Among 8 crystals of space group Cmm2, the aim was to find one with a net spin moment per atom of 0.5 μB, within 0.1 μB. Each candidate was calculated separately with PBE in VASP. The following table gives the density of states near the Fermi level of the candidates, which had been calculated earlier.

| candidate | DOS within 0.2 eV of the Fermi level (states/eV per atom) |
|---|---|
| MnCo7 | 1.2 |
| Ni3Pd5 | 1.6 |
| Ni3Pt5 | 1.6 |
| Ni3Rh5 | 1.7 |
| FeCo7 | 0.9 |
| Co7Cu | 1.0 |
| MnFe4Co3 | 1.0 |
| MnFeCo2 | 1.3 |

Since earlier results for crystals of space group Cmm2 mostly paired a higher density of states near the Fermi level with a smaller net spin moment per atom, this was used to decide which candidate to try.

The first candidate was Ni3Rh5, with a calculated net spin moment per atom of 0.3 μB. This was too low, so a crystal with a lower density of states near the Fermi level was chosen next: Ni3Pt5, whose density of states near the Fermi level was 1.6 states/eV per atom. It gave 0.5 μB. The result was within the tolerance, so this crystal was the one looked for.